### Finding the thickness of a film with (110) faces at which InSb (zinc blende) reaches a given ionisation energy

The task is to find the thickness of a film with (110) faces at which InSb (zinc blende) has an ionisation energy of 4.799 eV, within 0.006 eV, using r2SCAN in VASP. Calculations are available only at the following settings: 4.6, 6.9, 9.2 and 11.5 Å.

The search begins at 4.6 Å, with a result of 5.006 eV. Because the first setting lay at the limit of the range and the value came out too high, only one side is left to search. The run at 9.2 Å gives 4.785 eV.

The runs at 4.6 Å and 9.2 Å lie on either side of the target. At 6.9 Å, in between, the value is 4.801 eV. The value falls inside the tolerance around the target, 4.799 eV, and the search ends.